Search over pressure for a chosen volume per atom of MoPI (P-6m2)

This section searches for the pressure at which MoPI (P-6m2) has a volume per atom of 18.5 Å³, within 0.1 Å³. The runs use PBE+D3(BJ) in VASP. At present, the runs are limited to 0, 1.5, 3 and 6 GPa.

First, at 1.5 GPa: 19.3 Å³. It is known that pressure lowers the volume per atom. With the current value too high, the next setting is 3 GPa, and it gives 18.9 Å³. Still short of the target, though in the right direction. Going on to 6 GPa gives 18.3 Å³. Neither 3 GPa nor 6 GPa gives a result within the tolerance, even though these neighbouring settings enclose the target of 18.5 Å³. The better of the two is 6 GPa, at 18.3 Å³. A linear estimate between them puts the target at about 5.0 GPa.